At what strain along [100] under uniaxial stress does the density of MoAsP (Cm) reach 6.911 g/cm³, within 0.005 g/cm³? Calculations with PBE in CP2K were used to find out. Bear in mind that we can only look at 0, +0.8, +1.6 and +2.4 %, since those are the settings for which runs can be done here.

At 0 %, the starting point, the result is 6.939 g/cm³. The value so far is too high. Since stretching a crystal usually lowers its density, the next setting to try is +0.8 %, which gives 6.908 g/cm³. That is close enough to the target of 6.911 g/cm³, and the search ends.